The aim was to find, among 11 crystals that contain arsenic, a crystal whose mean nearest-neighbour distance is 2.6003 Å to within 0.0200 Å. Each candidate was calculated separately using PET-OMat-S in UPET 0.3.1.

For guidance, the table gives the known mean atomic mass of every candidate.

```
candidate          mean atomic mass (u)
BaFeCuAs2 (I-4m2)                 81.31
TaAsO5 (C2/c)                     47.98
Hg2AsCl (R3m)                    127.89
Al2Ga2Sb3As (Cm)                  79.20
V2MnCoAs2 (R3m)                   60.93
NaMnAs (P4/nmm)                   50.95
AlGa2BAs4 (Pm)                    59.62
LaInAs (I4_1md)                  109.55
Ga4SbAs3 (Amm2)                   78.18
Al2GaAs2N (P3m1)                  47.92
GaIn5As6 (Pm)                     91.11
```

As a guide, earlier results for crystals that contain arsenic suggest that a higher mean atomic mass usually goes with a larger mean nearest-neighbour distance, and candidates are chosen on that basis.

The first candidate is AlGa2BAs4, with a calculated mean nearest-neighbour distance of 2.2981 Å.

Since the result is below the target, I chose a crystal with a higher mean atomic mass, namely BaFeCuAs2 (81.31 u), which gave 2.6284 Å.

A linear estimate from the last two results points to a mean atomic mass near 79.46 u. The closest remaining candidate is Al2Ga2Sb3As, at 79.20 u, which gives 2.5906 Å.

This crystal is accordingly the one that was being looked for, and no further candidates need to be examined.